### Zn4TeSe3 (P-43m): which pressure gave the lattice parameter a we were after

What we set out to find was the pressure that brought the lattice parameter a of Zn4TeSe3 (P-43m) to 5.783 Å within 0.010 Å, using PBE calculations in Quantum ESPRESSO 7.5. Only the settings 0, 2, 4 and 8 GPa are admissible for the calculations.

We opened with a run at 0 GPa. It returned 5.849 Å. At this point the value was too high. We knew that pressure usually shortens the lattice parameters, so we moved to 4 GPa, which gave 5.724 Å. Joining the last two results with a straight line pointed to about 2.1 GPa for the target. The run at 2 GPa, the nearest available setting, gave 5.782 Å. This was close enough to 5.783 Å, so no further runs were needed.